Adjusting the pressure to set the lattice parameter a of LiAgH2O2 (Pm)

For LiAgH2O2 (Pm), we searched for the pressure yielding a lattice parameter a of 3.312 Å within 0.020 Å, with each run calculated at the PBEsol level in VASP 6.6.1. Runs can be carried out only at 0, 4, 8, 12 and 16 GPa, with no intermediate settings.

The search starts at 0 GPa with a result of 3.536 Å. It is known that pressure usually shortens the lattice parameters. As the value reached so far is too high, the search moves to the side this points to, where 4 GPa gives 3.444 Å.

From a straight line through the last two points, the target should lie at roughly 9.7 GPa. The run at 8 GPa, the nearest setting available, yields 3.381 Å. A straight line through the last two runs reaches the target at about 12.4 GPa. The nearest available setting is 12 GPa, which gives 3.301 Å. This agrees with the target of 3.312 Å within the tolerance, and the search therefore ends here.

The table below lists all of the runs described above, in the order in which they were carried out.

```
pressure (GPa),a (Å)
0,3.536
4,3.444
8,3.381
12,3.301
```